Which biaxial strain in the (110) plane gives Sr2TiO4 (I4/mmm) a mean nearest-neighbour distance of 2.1576 Å, within 0.0030 Å? Runs with PBE in VASP settle it. Runs are possible only at the following settings: -2, -1, 0, +1 and +2 %.

The first run, at 0 %, gives 2.1258 Å. The current value is too low. It is known that stretching a crystal usually moves its atoms apart. This points to +1 %, and the run there gives 2.1405 Å. A straight line through the last two runs reaches the target at about +2.2 %. The nearest available setting is +2 %, which gives 2.1557 Å. The result lies within the tolerance, so no further run is needed.